This search aims to find which of 10 crystals that contain oxygen reaches a Young's modulus of 99.8 GPa, to within 4.0 GPa. The calculations use SevenNet-0 in SevenNet, one crystal after another.

Previous calculations supply the starting point here, namely the formation energy of each candidate:

| candidate | formation energy (eV/atom) |
|---|---|
| Ca4HfO6 (R-3c) | −3.0780 |
| Ge3Se4O2 (P1) | −0.6099 |
| ScInCdO4 (R3m) | −2.1024 |
| Li4CuAgAu2O4 (Fmm2) | −1.0648 |
| LaScHf2O7 (C2/c) | −3.4651 |
| Na4PtO4 (I4/m) | −1.1932 |
| MgZn6O7 (Cm) | −1.6352 |
| In2CdSnO6 (P-6m2) | −1.3384 |
| ScTaO4 (Pc) | −3.1948 |
| Mg5Cu2O7 (C2/m) | −2.0682 |

The choice is guided by a trend seen in earlier results for crystals that contain oxygen: those with a higher formation energy mostly have a lower Young's modulus.

To start with, ScInCdO4 is calculated and gives 94.1 GPa. Being too low, the result points towards a lower formation energy, so ScTaO4 is tried next. Its formation energy is −3.1948 eV/atom, and it yields 195.0 GPa. Since the value is above the target, the search moves to a crystal with a higher formation energy, namely Ca4HfO6 (−3.0780 eV/atom), which gives 98.1 GPa. The result sits close enough to the target to settle the matter, and the search ends with this crystal after three runs.